Our goal here: a lattice parameter a of 3.343 Å for CdAg (CsCl type), within 0.001 Å, by choosing the right share of Ag replaced by Li. All runs are done with r2SCAN in VASP 6.6.1. Calculations are limited to this set: 0, 6.25, 12.5 and 25 %.

At 6.25 %, our first calculation gives 3.346 Å. The value is above the target, but from a single run we cannot tell the direction. A second run at 0 % gives 3.352 Å. The result moved the wrong way, so we turn around and run at 12.5 %. This gives 3.343 Å. This is within the tolerance of the target, so the search stops here.